### Biaxial strain in the (010) plane as a control on the density of Bi2Se3 (Pnma)

We sought the biaxial strain in the (010) plane at which the density of Bi2Se3 (Pnma) reached 8.086 g/cm³ to within 0.020 g/cm³, using PET-OMat-S+D3(BJ) calculations in UPET 0.3.1. Runs were possible only at -4.5, -3, -1.5 and 0 %.

At 0 %, the first result was 7.967 g/cm³. So far the value had been too low. As stretching a crystal usually lowers its density, the search continued at -1.5 %, where the result was 8.094 g/cm³.

The value was within the tolerance, which ended the search. Interpolating between runs, exactly 8.086 g/cm³ would have been reached at about -1.41 %.